Calculations with SevenNet-l3i5+D3(BJ) in SevenNet are used to identify, among 13 crystals that contain iodine, a crystal with a maximum zone-centre phonon frequency without LO shift of 831.14 cm⁻¹, within 20.00 cm⁻¹. Candidates are taken one at a time.

For each candidate, the mean atomic mass is known in advance. The values are:

```
candidate   structure  mean atomic mass (u)
ZrHfI4Cl4          P2                    92
CsNaI2O8         R-3m                    45
ZnI2O6             P3                    46
Pb2I3Br          P3m1                   146
RbLiIBr           R3m                    75
RbNaI2O8         R-3m                    41
Bi2PICl2       Pmn2_1                   108
LuScI2O2         P4mm                    84
Zn2PI             R3m                    72
KYI2F2            R3m                    70
Na2InH4IO4     P4/nmm                    30
YAgI2F2           R3m                    81
Cs2GeI3Cl3        R3m                    92
```

For crystals that contain iodine, a higher mean atomic mass has in earlier results usually been accompanied by a lower maximum zone-centre phonon frequency without LO shift. The next candidate was selected accordingly.

RbLiIBr is calculated first and gives 233.12 cm⁻¹. This result is too low, so a crystal with a lower mean atomic mass is taken next: ZnI2O6, with 46 u. It gives 742.02 cm⁻¹. A straight line through the last two results puts the target at a mean atomic mass of about 41 u. Of the remaining candidates, RbNaI2O8 comes nearest, with 41 u, and gives 838.09 cm⁻¹. As the result lies within the tolerance, the search ended with this crystal.